We want the share of Cs replaced by K at which the formation energy of Cs2TiAg2Te4 (P4_2/mcm) comes to −0.855 eV/atom, give or take 0.003 eV/atom. Calculations with r2SCAN in VASP should tell us. Keep in mind that the calculations can only be done at 0, 25, 50, 75 and 100 %.

The first run, at 75 %, gives −0.839 eV/atom. Too high so far. One run is not enough to know which way to go, so a second one at 50 % follows, giving −0.853 eV/atom. That result is within the tolerance, which wraps up the search after two runs.